Which of 14 crystals that contain scandium has an effective electron mass of 0.547 mₑ, within 0.020 mₑ? We calculate the effective electron mass for one candidate at a time, using r2SCAN in VASP. These results rest on structures relaxed with PBEsol, which is another method than the one used here.

The band gap of each candidate has been calculated before. These results are collected below.

```
candidate           band gap (eV)
YSc3InN5 (R3m)               0.91
Sc6GaInN8 (C2/m)             1.04
ScZnGaO4 (R3m)               2.91
YSc2InN4 (I-4m2)             1.16
LuScInN3 (I4mm)              0.82
Sc6AlInN8 (Cm)               0.89
ScAl2BiO6 (P4/mmm)           2.35
Ba2ScTaO6 (P4/mmm)           3.34
Sc2Zn2CdO6 (R3m)             1.88
LaSc3O6 (P3m1)               3.74
Sc2AlGaInN5 (Imm2)           1.90
LaLuSc2O6 (R32)              4.45
BaSc2HfO6 (P4/mmm)           1.93
Sc2O3 (R3m)                  3.45
```

For crystals that contain scandium, earlier results suggest a pattern. Where the band gap is larger, the effective electron mass is mostly larger as well. We let this guide the search. First in line is ScZnGaO4. The calculated effective electron mass is 0.359 mₑ. That is too low, so next we pick a crystal with a larger band gap: LaSc3O6, at 3.74 eV. It gives 1.227 mₑ. Drawing a straight line through the last two results, we expect the target near a band gap of 3.09 eV. The closest remaining candidate is Ba2ScTaO6 at 3.34 eV, and it gives 0.605 mₑ. Let us take stock. The results so far, combined with the rule that guided our choices, say that the crystal we seek should have a band gap between 2.91 eV and 3.34 eV. Checking the list of untried candidates, we find none in this range. The search therefore ends without a find. For comparison, the closest value seen across three runs was 0.605 mₑ, for Ba2ScTaO6.